Question: what strain along [110] under uniaxial stress gives ZrCo2Si2 (I4/mmm) a mean nearest-neighbour distance of 2.3345 Å, within 0.0008 Å? The runs below use PBEsol as implemented in VASP 6.6.1. Available settings: -2.25, -1.5, -0.75 and 0 %. Calculations at other settings are not possible.

Run one, at 0 %: 2.3503 Å. So far the result is too high. Because stretching a crystal usually moves its atoms apart, the next run used −0.75 %. It gives 2.3450 Å.

A straight line through the last two runs reaches the target at about −2.24 %. The nearest available setting is −2.25 %, which gives 2.3344 Å. This meets the target within the tolerance, which ends the search after three runs.